Search for a target band gap among crystals of space group R3m

Calculations with r2SCAN+rVV10 in the unnamed plane-wave code are used to identify, among 11 crystals of space group R3m, a crystal with a band gap of 1.2 eV, within 0.1 eV. Candidates are taken one at a time. Earlier calculations give the following values of formation energy for the candidates.

```
candidate    formation energy (eV/atom)
ZnInAsTe                        -0.4352
BaCaNCl                         -1.7383
HgZnTe2                         -0.3219
WS2                             -0.9928
Si4Ge4Pb3C3                      0.4974
Si6PbC7                          0.0308
Al2O3                           -3.2634
Si3Sn2Pb2C3                      0.3382
ZnSiSb2                          0.0811
ZnSiN2                          -0.6926
SnBiSbTe4                       -0.2240
```

For crystals of space group R3m, a higher formation energy has in earlier results usually been accompanied by a smaller band gap. The next candidate was selected accordingly. Starting with Si6PbC7, the calculated value is 0.4 eV. The value falls short of the target. The next candidate therefore has a lower formation energy: ZnInAsTe, at -0.4352 eV/atom, which gives 0.7 eV. By a straight line through the last two points, the target corresponds to a formation energy of about -1.2119 eV/atom. WS2, with -0.9928 eV/atom, is the closest of the remaining crystals and gives 1.2 eV. This crystal is therefore the one sought.